## Search among crystals of 5 elements for a crystal with a given formation energy

Calculations with PBE in VASP 6.6.1 were run on one candidate at a time to find which of 12 crystals of 5 elements had a formation energy of -0.420 eV/atom, within 0.060 eV/atom.

The candidates and their known mean atomic mass were as follows.

```
candidate      structure  mean atomic mass (u)
AlGaCd3SnO8           Cm                 48.62
Ga4In4Sb5AsP2       Fmm2                 92.74
Na12CuAgHg2O8       Amm2                 40.69
AlGa4Sb3AsP           P1                 77.71
GeSnBi2Sb2S8          P2                 79.24
ZnCu4HgSi2Se8         C2                 75.51
Cs2KScV2O8          P3m1                 41.41
CoNiPdIrSi8          R3m                 53.41
Cr3FeCoMoB4           Pm                 41.00
In6SbAsP2N2         P3m1                 81.30
Ca3Zn6Bi2As3P       P31m                 79.08
HfSi2GeN4O2           P1                 39.53
```

Earlier results for crystals of 5 elements showed that those with a higher mean atomic mass mostly had a higher formation energy. This guided the choice of candidates. The search began with ZnCu4HgSi2Se8, whose formation energy came out as -0.332 eV/atom. Being too high, the value called for a crystal with a lower mean atomic mass. CoNiPdIrSi8, at 53.41 u, was chosen and gave -0.385 eV/atom. This crystal met the tolerance, and the search ended with it. In total, two runs were made.